### What pressure gives Al2SbP (R3m) the band gap we want?

At which pressure does the band gap of Al2SbP (R3m) reach 0.163 eV, give or take 0.010 eV? Calculations with PBEsol in the unnamed code can answer that. The choice is limited to the settings that can actually be calculated, namely 0, 2, 4 and 6 GPa.

A first calculation at 0 GPa yields 0.406 eV. The opening run sat at one end of the range of settings, and its value was too high. With only one direction left to explore, we move to 4 GPa, which produces 0.259 eV.

Drawing a straight line through the last two results puts the target near 6.6 GPa. We take 6 GPa, the closest setting on offer, and get 0.165 eV. That is within the tolerance, so the search ends here after three runs.